The task is to find the pressure at which the band gap of AlP (zinc blende) reaches 2.277 eV, within 0.006 eV, using HSE06 calculations in VASP 6.6.1. Structures used here come from an earlier relaxation with PBEsol. Only the settings 0, 1.5, 3 and 6 GPa were available for the runs.

Starting at 3 GPa, the calculation gives 2.248 eV.

The result lies below the target. To find out which way to move, the next run is made at 1.5 GPa, which gives 2.278 eV.

With this value inside the tolerance, the search stops after two runs.